# Screening films that contain gallium by ionisation energy

Which of 11 films that contain gallium reaches an ionisation energy of 5.528 eV, within 0.030 eV? We answer by computing candidates in turn with LDA in VASP 6.6.1. Earlier calculations give the band gap of each candidate, as listed below.

| candidate | crystal structure | film | band gap (eV) |
|---|---|---|---|
| GaInN2(11-20) | P3m1 | 5.0 Å | 0.6 |
| Ga3AsP2(11-20) | P3m1 | 3.9 Å | 1.6 |
| GaAl3As4(010) | Cm | 4.0 Å | 1.9 |
| AlGa4As5(010) | Cm | 8.0 Å | 0.9 |
| GaAuTe2(11-20) | P3m1 | 8.8 Å | 0.8 |
| Al3GaAsP3(11-20) | R3m | 9.7 Å | 0.8 |
| Ga2SbP(11-20) | – | 8 Å, Sb at the surface | 0.8 |
| AlGa2P3(11-20) | P3m1 | 5.7 Å | 0.3 |
| GaInAsN(11-20) | P3m1 | 7.1 Å | 0.2 |
| AlGaInN3(001) | P2_1 | 9.8 Å | 1.7 |
| Ga2In2As3P(11-20) | R3m | 4.1 Å | 1.5 |

Previous results on films that contain gallium indicate that the ionisation energy is mostly higher where the band gap is larger. The search relies on this trend.

Our first candidate, Al3GaAsP3(11-20), yields 5.658 eV. The result is too high. We therefore pick a crystal with a smaller band gap: GaInN2(11-20), at 0.6 eV. It gives 5.548 eV. It matches 5.528 eV within the tolerance. The search ends after two runs.